For AlCoRuSn (P4mm), the biaxial strain in the (001) plane giving an in-plane stress of 2.011 GPa within 0.200 GPa is located with CHGNet 0.3.0 calculations in the chgnet package. Runs are restricted to -2, -1, +1 and +2 %, and no other settings can be used.

A first run is made at −1 %, giving −1.360 GPa. It is known that more stretching needs more tensile stress. With the current value too low, +1 % was therefore chosen next, and 1.088 GPa was obtained. Linear estimation from the last two runs gives about +1.8 %. The run is made at +2 %, the closest available, with the result 2.038 GPa. This is within the tolerance, and the search ends.